Target: a uniaxial stress of -1.149 GPa (within 0.100 GPa) for ZnHgS2 (P3m1). The strain along [11-20] under uniaxial stress is varied and each setting is calculated with PET-OMat-S+D3(BJ) in UPET. The answer is limited to the computed settings, which are -2, -1, +1 and +2 %.

First run: -1 %, giving -0.523 GPa.
The current result is too high, and more stretching needs more tensile stress. The search therefore moves to -2 %. This gives -1.083 GPa.
The setting -2 % meets the target, giving -1.083 GPa.